Question: which of 12 crystals with the wurtzite structure has a minimum direct gap of 2.46 eV, within 0.09 eV? The minimum direct gap is calculated with PBE+D3(BJ) in CP2K 2026.2, one candidate at a time. The mean nearest-neighbour distance of each candidate is known from earlier calculations and listed below.

| candidate | mean nearest-neighbour distance (Å) |
|---|---|
| AlP | 2.356 |
| AlAs | 2.452 |
| AlSb | 2.663 |
| LiCl | 2.345 |
| AgCl | 2.576 |
| GaN | 1.963 |
| CdSe | 2.661 |
| ZnS | 2.333 |
| GaAs | 2.465 |
| ZnTe | 2.645 |
| BP | 1.945 |
| GaP | 2.360 |

For crystals with the wurtzite structure, a larger mean nearest-neighbour distance has mostly gone with a smaller minimum direct gap in earlier results, and the choice follows this.

The search starts with LiCl, which gives 6.00 eV. Too high, so next a crystal with a larger mean nearest-neighbour distance: AlSb, at 2.663 Å. It gives 1.03 eV. The last two results give a linear estimate of about 2.572 Å for the mean nearest-neighbour distance. Among the rest, AgCl (2.576 Å) is nearest. It gives 1.18 eV. Since the value is too low, the next candidate has a smaller mean nearest-neighbour distance: GaP, with 2.360 Å. Result: 1.37 eV. The value falls short of the target, so the choice moves to a smaller mean nearest-neighbour distance. AlP (2.356 Å) gives 2.46 eV. The search is over: this is the crystal sought. Total: five runs.